Screening sheets that contain zirconium by ionisation energy

Using r2SCAN+D3(BJ) in VASP, we calculate the ionisation energy of 11 sheets that contain zirconium one after another until one reaches 6.208 eV within 0.050 eV.

We collect the mean nearest-neighbour distance of the candidates, taken from earlier calculations, in the following table.

```
candidate           form  mean nearest-neighbour distance (Å)
ZrHfTiS6    single layer                                2.470
ZrHf2TiSe8      2 layers                                2.613
ZrHf3Se3S5  single layer                                2.570
ZrMo2O8         2 layers                                1.783
Zr2Se3S     single layer                                2.626
ZrPtSn2Se8  single layer                                2.599
ZrHf2Se6    single layer                                2.668
ZrIN        single layer                                2.420
ZrSe3       single layer                                2.539
ZrSn2S6         2 layers                                2.560
Zr2HfTiSe8      2 layers                                2.627
```

Among sheets that contain zirconium, a larger mean nearest-neighbour distance mostly goes with a lower ionisation energy in earlier results. We use this trend to choose the next candidate.

A first calculation for ZrHf2TiSe8 gives 5.756 eV. Since the result is too low, the next candidate has a smaller mean nearest-neighbour distance. For ZrSe3 (2.539 Å), we obtain 5.623 eV. For ZrSe3, the value departs from the target instead of approaching it, so mean nearest-neighbour distance only partly guides the choice. We proceed with further candidates. Since the result is too low, the next candidate has a smaller mean nearest-neighbour distance. For ZrIN (2.420 Å), we obtain 6.188 eV. ZrIN meets the target with 6.188 eV, after three runs.